We seek the biaxial strain in the (010) plane at which NbWMo2Se8 (Pmm2) has a strain normal to the plane of -0.304 %, to within 0.060 %, and we use PBE+D3(BJ) in VASP to find it. The setting must come from the list -1.6, -0.8, +0.8 and +1.6 %, as these are the only values at which a run is possible.

A first calculation at -0.8 % returns 0.319 %. The value so far is too high. Since a crystal that is stretched in a plane usually gets thinner across it, the next run moves to +0.8 %, which gives -0.302 %. With this value inside the tolerance, the search stops. It takes two runs in all.